To find the pressure for which the density of CdSnO2 (P4/nmm) is 6.45 g/cm³ (within 0.02 g/cm³), I ran a series of optB88-vdW calculations in CP2K. Only 0, 0.5, 1, 1.5 and 2 GPa can be used as settings.

The first run, at 0 GPa, gives 6.25 g/cm³. I found the value to be too low. As pressure raises the density, the next setting to try was 1 GPa, and it gave 6.46 g/cm³.

That is close enough to the target of 6.45 g/cm³, and no further runs were needed. An interpolation between the runs places exactly 6.45 g/cm³ at about 0.952 GPa.